Searching crystals of space group R3m for a chosen maximum zone-centre phonon frequency without LO shift

We search 14 crystals of space group R3m for a maximum zone-centre phonon frequency without LO shift of 307 cm⁻¹, within 20 cm⁻¹. Candidates are calculated one by one with PET-MAD-S 1.6 in UPET. We already know the bulk moduli from earlier calculations. They are:

| candidate | bulk modulus (GPa) |
|---|---|
| Mg3Hg2SeS4 | 54.1 |
| TiAlWC | 151.6 |
| Si3Ge2Sn5 | 53.3 |
| InAlN2 | 169.2 |
| Cd2SnPb2Te5 | 42.4 |
| Si9Sn | 80.0 |
| AlIn4Sb2P3 | 56.0 |
| Al7Sb6As | 52.9 |
| HfNb4C2N3 | 268.1 |
| In2CS | 72.9 |
| B5As2P2N | 167.9 |
| ZrHf2AsC | 123.1 |
| Mg3Pb5SeS7 | 61.0 |
| ScAl2InN4 | 229.3 |

Earlier results on crystals of space group R3m show bulk modulus and maximum zone-centre phonon frequency without LO shift rising together in most cases. So a higher bulk modulus points to a higher maximum zone-centre phonon frequency without LO shift. The first candidate is InAlN2. Its maximum zone-centre phonon frequency without LO shift comes out as 732 cm⁻¹. We need to come down, so we choose Cd2SnPb2Te5, whose bulk modulus is lower, at 42.4 GPa. This gives 128 cm⁻¹. Assuming a straight line through the last two results, the target lies at a bulk modulus of about 80.0 GPa. We pick Si9Sn, whose bulk modulus of 80.0 GPa is closest, and get 504 cm⁻¹. With a straight line through the last two results, we expect the target near a bulk modulus of 60.3 GPa. We take Mg3Pb5SeS7 (61.0 GPa) and get 317 cm⁻¹. This crystal fits. No further candidate is needed.